I looked for the biaxial strain in the (100) plane that brings the volume per atom of LaCoSO2 (Pmm2) to 14.988 Å³, within 0.030 Å³, using PBE in VASP 6.6.1. For reference, the setup only allows runs at -3, -2, -1 and 0 %.

The first run, at 0 %, gives 15.171 Å³. The value so far is too high. Since stretching a crystal usually gives it more volume, the next setting to try is −2 %, which gave 14.822 Å³. Going by a straight line through the previous two points, the target should be near −1.0 %. At −1 %, the nearest setting on offer, the result is 14.994 Å³. That's within the tolerance, so the search is done.